For SnGeSiC (Pmm2), the pressure is varied until the Fermi velocity reaches 9.097 ×10⁵ m/s within 0.030 ×10⁵ m/s. Each run is an r2SCAN calculation in VASP 6.6.1. The data set covers 0, 4, 8, 12 and 16 GPa and no intermediate settings.

The search opens with a run at 0 GPa, which gives 8.811 ×10⁵ m/s. Starting from an end of the range produced a value that was too low, so all remaining candidates lie on one side. Next in line is 4 GPa, with a result of 9.090 ×10⁵ m/s. That result is close enough to 9.097 ×10⁵ m/s, and the search stops after two runs.